Which of 13 crystals of space group Pm has a mean nearest-neighbour distance of 2.497 Å, within 0.040 Å? The mean nearest-neighbour distance is calculated with PET-OMAD-S in UPET, one candidate at a time.

Known mean atomic mass of the candidates:

```
candidate     mean atomic mass (u)
Zn7CdTeSe3S4                  66.4
AuB3P3                        46.0
Pd3Pt5Si8                     95.0
MgGeTe3                       95.9
WSiC2                         59.0
ZrSi2N4                       29.1
Si4GeSn2C5                    40.2
HfTi2TaSi8                    56.7
ScAlGaInAs4                   69.5
Ge2SiN4                       32.8
Si3GeSnC3                     39.0
Sn4TeSeS2                     93.2
AlGa3As3P                     61.5
```

For crystals of space group Pm, earlier results link a higher mean atomic mass mostly to a larger mean nearest-neighbour distance. The search uses this to choose candidates.

Starting with MgGeTe3 gives 2.808 Å.

Too high, hence a lower mean atomic mass. ScAlGaInAs4, at 69.5 u, gives 2.505 Å.

The value falls inside the tolerance, so the search stops with this crystal.